Using MACE-MPA-0 in MACE, we compute the mean nearest-neighbour distance of 11 crystals of space group Pm-3m that contain oxygen one by one until a candidate reaches 2.14 Å within 0.03 Å.

All candidates come with a known mean atomic mass, given in the following table.

```
candidate,mean atomic mass (u)
Rb3BrO,70.5
Zn3CdO4,46.6
Sr3ZnO,68.8
K3AuO,66.1
Zr4O,76.2
Ca3GeO,41.8
Mg3SnO,41.5
Ca3MgO4,26.1
Zr3HfO8,48.3
Ca3ZnO4,31.2
Mg3ZnO4,25.3
```

Among crystals of space group Pm-3m that contain oxygen, earlier results indicate that the mean atomic mass and the mean nearest-neighbour distance mostly rise together, with a higher mean atomic mass pointing to a larger mean nearest-neighbour distance. This guides the search. We start with Rb3BrO and obtain a mean nearest-neighbour distance of 3.01 Å. The value exceeds the target. We therefore choose Mg3ZnO4, whose mean atomic mass is lower at 25.3 u, and obtain 2.14 Å. The value matches the target of 2.14 Å within the tolerance, so this crystal ends the search after two runs.